At which pressure does the shear modulus of ZrO2 (P2_1/c) reach 97.27 GPa, within 0.40 GPa? This was determined by PBEsol calculations in VASP. Results can be obtained at 0, 3, 6 and 12 GPa, but not at intermediate or further settings.

Starting at 3 GPa, the calculation returns 94.23 GPa. Being below the target, the first value does not by itself indicate how to proceed, so 12 GPa is tried next and gives 99.12 GPa.

According to a straight line through the last two values, the target should be met at roughly 8.6 GPa. The run at 6 GPa, the nearest setting available, gives 97.12 GPa. The tolerance is satisfied with this run, which concludes the search after three runs.